### Finding the strain along [0001] under uniaxial stress at which GaAlAs2 (R3m) reaches a given volume per atom

The task is to find the strain along [0001] under uniaxial stress at which GaAlAs2 (R3m) has a volume per atom of 22.629 Å³, within 0.040 Å³. For this, calculations are made with GFN1-xTB in tblite 0.8.0. Calculations can be run only at the following settings: -3, -1.5, 0, +1.5 and +3 %.

The search is started at 0 %, where 22.819 Å³ is obtained.

So far the result is too high. It is known that stretching a crystal usually gives it more volume. Accordingly, -3 % is tried next, and 22.486 Å³ is obtained.

If a straight line is drawn through the last two results, the target is reached at about -1.7 %. The run is made at the nearest available setting, -1.5 %, and gives 22.652 Å³.

The result is close enough to the target, 22.629 Å³, and no further runs are needed. In total, three runs were made.